# Finding a crystal with a given band gap among crystals that contain silver

Here we search for a band gap of 0.424 eV, within 0.070 eV, among 10 crystals that contain silver. Candidates are calculated one at a time with r2SCAN+SOC in the unnamed code.

Earlier calculations give the volume per atom of each candidate, listed in the table below.

| candidate | structure | volume per atom (Å³) |
|---|---|---|
| BaAgP | P6_3/mmc | 26.15 |
| AgPtBi2 | P-3m1 | 24.59 |
| CuAgSn | R-3m | 19.26 |
| TlAgTe | Pnma | 28.37 |
| AgPd2Sn | P4/mmm | 16.87 |
| Cs2YAgBr6 | Fm-3m | 35.72 |
| Na2Ag7P3 | C2/m | 29.38 |
| GaAgSnS4 | I-4 | 24.26 |
| TiAgRuW | P4mm | 15.89 |
| BaAg2Ge2 | I4/mmm | 22.97 |

To choose the next candidate, we use a trend seen in earlier results for crystals that contain silver: those with a larger volume per atom mostly have a larger band gap. The first candidate is AgPd2Sn, and its band gap comes out as 0.000 eV. Too low. Next is CuAgSn, whose volume per atom is larger, at 19.26 Å³. Its result is 0.000 eV. We need a higher result, which points to a larger volume per atom. BaAg2Ge2, with 22.97 Å³, gives 0.000 eV. That is too low, so the next candidate should have a larger volume per atom: AgPtBi2, with 24.59 Å³. It gives 0.000 eV. The value is too low, so we choose BaAgP, which has a larger volume per atom of 26.15 Å³. The calculation gives 0.382 eV. That meets the target of 0.424 eV within the tolerance, so this is the crystal we wanted.